Task: find the biaxial strain in the (0001) plane at which HfTiCrN3 (P3m1) has a density of 8.721 g/cm³ (tolerance 0.010 g/cm³). Method: SevenNet-0, in SevenNet 0.13.0. Restriction: the setting is limited to -2, -1, 0, +1 and +2 %.

At 0 %, the first run gives 8.616 g/cm³. It is known that stretching a crystal usually lowers its density. With the value too low, the search moves to -2 %, which gives 8.721 g/cm³. That meets the target: -2 %, with 8.721 g/cm³, after two runs.